### Matching a wanted density within a set of crystals that contain nitrogen

The task is to find, among 15 crystals that contain nitrogen, one whose density is 11.082 g/cm³, within 0.300 g/cm³. Candidates are calculated one after another with SevenNet-l3i5 in SevenNet.

For each candidate, the mean atomic mass is known in advance:

```
candidate            mean atomic mass (u)
KN3 (R-3m)                             20
Al2PN (R3m)                            25
HfTiN2 (C2/m)                          64
Hf2Ga2InN5 (R-3m)                      68
HfSi2CN2 (P3m1)                        46
HfMoN2 (P-6m2)                         76
Ga3InAs2N2 (Pm)                        63
ZrRuN (P4/nmm)                         69
Sc4Al2GaInN8 (Cmmm)                    33
ScB3N4 (Cm)                            17
WN (WC type)                           99
ScAlN2 (R-3m)                          25
ZrHfN2 (R-3m)                          74
ZnSnN2 (P2_1/c)                        53
ZrTaNb2N4 (P3m1)                       64
```

Earlier results for crystals that contain nitrogen point to a trend. A higher mean atomic mass mostly comes with a higher density, so we pick candidates accordingly. We start with ZrRuN. Its density comes out as 7.888 g/cm³. Because the result is too low, WN is calculated next. Its mean atomic mass of 99 u is higher, and it yields 15.806 g/cm³. The linear estimate from the last two results points to a mean atomic mass near 81 u. The nearest remaining crystal is HfMoN2 (76 u), which gives 11.255 g/cm³. The value is within the tolerance, so the search ends with this crystal after three runs.